Adjustment of share of In replaced by Al to set the lattice parameter c of In2AsP (Cm)

Problem: find the share of In replaced by Al at which the lattice parameter c of In2AsP (Cm) reaches 6.8878 Å within 0.0300 Å. The lattice parameter c is calculated with PET-OMat-S in UPET 0.3.1. Runs can be performed at 0, 16.7, 66.7, 83.3 and 100 %, and at no other setting.

The search begins at 0 %, where the value obtained is 7.4377 Å. An extreme setting was used first and gave a value above the target. The search is thus confined to the settings on the opposite side, of which 16.7 % is taken next. It yields 7.3461 Å.

The change was in the correct direction but too small. Continuing to 66.7 % gives 7.0534 Å. From the last two runs a linear estimate gives about 95 %, so the next run is at 100 %, the nearest setting to it. It returns 6.8805 Å. The result lies within the tolerance, so the search ends here.